Using UPET 0.3.1 with PET-OMat-S+D3(BJ), a series of runs is made to locate the share of As replaced by P at which the volume per atom of AlInBiAs (R3m) matches 30.245 Å³ to within 0.080 Å³. The available runs are restricted to 0, 33.3, 66.7 and 100 %.

A first calculation at 33.3 % returns 29.731 Å³. The value is too low. With only one point there is no indication of direction, so a second run follows at 0 %, giving 30.291 Å³. The result is within tolerance, which concludes the search. An interpolation between runs places the exact value of 30.245 Å³ at around 2.7 %.